Protocol: finding a chosen estimated Vickers hardness within a set of crystals of space group P-43m

The task is to find, among 12 crystals of space group P-43m, one with an estimated Vickers hardness of 2.5 GPa ± 0.3 GPa. Candidates are calculated one after another with MACE-MPA-0 in MACE 0.3.16.

For each candidate, the table lists the bulk modulus obtained in earlier calculations.

| candidate | bulk modulus (GPa) |
|---|---|
| AlB3P4 | 110.94 |
| Ge3Sn5 | 41.48 |
| GaB3Sb4 | 88.43 |
| Al4AsP3 | 94.78 |
| In4Sb3P | 44.17 |
| In4As3P | 56.75 |
| Sn5C3 | 103.13 |
| In4SbP3 | 58.68 |
| InB3P4 | 112.04 |
| GaB3P4 | 121.46 |
| Ge7Sn | 64.65 |
| Ge5C3 | 177.66 |

Among crystals of space group P-43m, a higher bulk modulus has mostly gone together with a higher estimated Vickers hardness in earlier results. The search uses this as a guide. Ge5C3 is calculated first, and its estimated Vickers hardness is 9.1 GPa. Since the value is too high, the next crystal should have a lower bulk modulus. The choice is Ge7Sn, at 64.65 GPa, and it yields 4.9 GPa. The result lies above the target, which points to a lower bulk modulus. The next candidate is Ge3Sn5, with 41.48 GPa, and it gives 2.0 GPa. The straight line through the two latest results reaches the target at a bulk modulus near 45.47 GPa, so In4Sb3P, at 44.17 GPa the nearest remaining choice, is calculated next. It gives 2.7 GPa. This value satisfies the tolerance, and the search among the crystals stops with this one.